Our task is to find, among 8 crystals of space group P2/m, a crystal with a band gap of 1.06 eV, within 0.05 eV. Each candidate is calculated in turn with HSE03, using VASP. All crystal structures had first been relaxed with r2SCAN, and the calculations were then carried out on those structures.

As a guide, the following table gives the known mean atomic mass of each candidate.

```
candidate  mean atomic mass (u)
PtSnS4                     73.7
PtSnO4                     63.0
Y2ScAlN4                   38.2
VCuBr2F                    58.7
NbMoAs4                    81.4
TaNbAs4                    95.6
PtSnSe4                   104.9
PtSnTe4                   137.4
```

Among crystals of space group P2/m, a higher mean atomic mass has mostly gone together with a smaller band gap in earlier results. We use this trend to decide which candidate to try next.

For the first candidate, NbMoAs4, the band gap comes to 0.00 eV. Since the value is too low, the search turns to a lower mean atomic mass, choosing Y2ScAlN4 (38.2 u). It gives 1.07 eV. Since this is within the tolerance of the target, this crystal is the one we were looking for.